The lattice parameter a of LaYCo2Si2 (P4mm) should come to 3.897 Å, within 0.003 Å. Runs with PBEsol in VASP search for the pressure that gives it. Runs are possible only at 0, 2, 4 and 6 GPa.

At 0 GPa, the first run gives 3.936 Å. The value so far is too high. Since pressure usually shortens the lattice parameters, the next run uses 4 GPa, which gives 3.897 Å. The target, 3.897 Å, is reached within tolerance, so the search ends here after two runs.